A search through crystals that contain boron for a given band gap

Which of 8 crystals that contain boron has a band gap of 1.07 eV, within 0.07 eV? We calculate the band gap for one candidate at a time. Each run uses HSE06@PBE in GPAW 26.7.0. The atomic positions and cells had already been relaxed with PBEsol.

For all candidates, the mean atomic mass is known in advance. It is listed below.

| candidate | structure | mean atomic mass (u) |
|---|---|---|
| In2BN3 | Cmc2_1 | 47.1 |
| Ga3BP4 | P-43m | 43.0 |
| GaB2As3 | Cmc2_1 | 52.7 |
| Al2BN3 | P3m1 | 17.8 |
| InBSbP | R3m | 69.6 |
| LiPbBO4 | I-4 | 41.3 |
| YGa4BN6 | P3m1 | 38.6 |
| GaBP2 | R3m | 35.6 |

For crystals that contain boron, earlier results link two properties. A higher mean atomic mass mostly comes with a smaller band gap. We pick candidates with this in mind.

LiPbBO4 is calculated first. Its band gap is 2.85 eV.

The last result is too high. We therefore try InBSbP, whose mean atomic mass of 69.6 u is higher. This gives 1.01 eV.

The result is close enough to the target. This crystal is the answer.